**Candidates among crystals of space group Pm that contain sulfur for a required effective hole mass**

Among 12 crystals of space group Pm that contain sulfur, a crystal with an effective hole mass of 0.27 mₑ (tolerance 0.01 mₑ) is sought. Candidates are calculated one after the other with LDA using VASP. Values of the band gap are available for all candidates from earlier calculations. They are set out in the following table.

```
candidate      band gap (eV)
Mg3Zn5S8                2.35
W4Se5S3                 0.80
Zn3BeCd4S8              1.51
Zn8Cd2Te5Se4S           0.40
Zn5Cd2HgS8              1.14
MgZnCd4SeS5             1.25
Zn5Hg3S8                0.69
Mg3Zn4CdS8              2.05
Mg3Cd4HgS8              1.24
MgZnCd4Se5S             0.80
Cd8Se7S                 0.51
Mg3Cd5S8                1.64
```

Earlier results for crystals of space group Pm that contain sulfur show that a larger band gap mostly goes with a larger effective hole mass. This is used to guide the choice of candidates.

A first calculation is made for Mg3Zn4CdS8, giving 0.54 mₑ.

Since the result is too high, a smaller band gap is required. The candidate Zn5Cd2HgS8 (1.14 eV) gives 0.37 mₑ.

As the value lies above the target, W4Se5S3 is selected, having a smaller band gap of 0.80 eV. It gives 0.78 mₑ.

The result for W4Se5S3 moved away from the target, contrary to the rule of thumb, so the band gap is evidently not the only factor. The search is continued. Since the result is too high, a smaller band gap is required. The candidate Zn8Cd2Te5Se4S (0.40 eV) gives 0.22 mₑ.

A straight line through the last two results puts the target at a band gap of about 0.44 eV. Of the candidates left, Cd8Se7S comes nearest, at 0.51 eV. It gives 0.17 mₑ.

With Cd8Se7S, the distance to the target increases, so the band gap cannot be the only relevant quantity. The search is carried on. As the value lies below the target, Zn5Hg3S8 is selected, having a larger band gap of 0.69 eV. It gives 0.27 mₑ.

The search is ended here, since this crystal is the one sought. It was found after six runs.